Locating a crystal with a set band gap among crystals of space group C2

Which of 11 crystals of space group C2 has a band gap of 4.0 eV, within 0.2 eV? Candidates are run in turn with PBE in SIESTA. Relaxation of the structures had been done separately with r2SCAN. The mean atomic mass is already known for all candidates and is listed as follows.

| candidate | mean atomic mass (u) |
|---|---|
| LuYSi2O7 | 39 |
| LuInSi2O7 | 42 |
| Hf3Ge3N8 | 62 |
| Nb4As3N | 76 |
| Ge3Sn3N8 | 49 |
| Ga3InHg2Se8 | 97 |
| RhRu | 102 |
| Si3Ge3N8 | 30 |
| Sc2AlInSi4O14 | 26 |
| Zr3Hf2VN6 | 64 |
| LuScSi2O7 | 35 |

The choice of candidates follows a trend seen earlier for crystals of space group C2. Where the mean atomic mass is higher, the band gap is mostly smaller. The first candidate is RhRu. Its band gap comes out as 0.0 eV. This is too low, so a crystal with a lower mean atomic mass is next: Ge3Sn3N8, with 49 u. It gives 0.6 eV. The result is too low. Sc2AlInSi4O14, with a lower mean atomic mass (26 u), follows and gives 3.9 eV. The value agrees with 4.0 eV within tolerance, which identifies this crystal as the one being searched for.